For TiMoSi4 (Amm2), which biaxial strain in the (100) plane brings the in-plane stress to 1.623 GPa, within 0.300 GPa? We calculate it with SevenNet-l3i5, using SevenNet. Any run has to use one of -2.4, -1.2, +1.2 and +2.4 %. Settings in between are not available.

Starting from +2.4 %, we obtain 3.101 GPa. The current value is too high, and more stretching needs more tensile stress. So the next run uses +1.2 %. The result is 1.565 GPa. That is inside the tolerance. No further runs are needed.